The question here is at which biaxial strain in the (001) plane the mean nearest-neighbour distance of BAs (zinc blende) reaches 2.0395 Å, within 0.0030 Å. It is answered with r2SCAN calculations in GPAW 26.7.0. Calculations for this entry are available only at -3, -1.5, 0, +1.5 and +3 %.

The search begins at 0 %, where the result is 2.0719 Å. Given that stretching a crystal usually moves its atoms apart, a result that is too high calls for a move toward -3 %. The run there gives 2.0407 Å. This meets the target of 2.0395 Å within the tolerance, and the search is complete.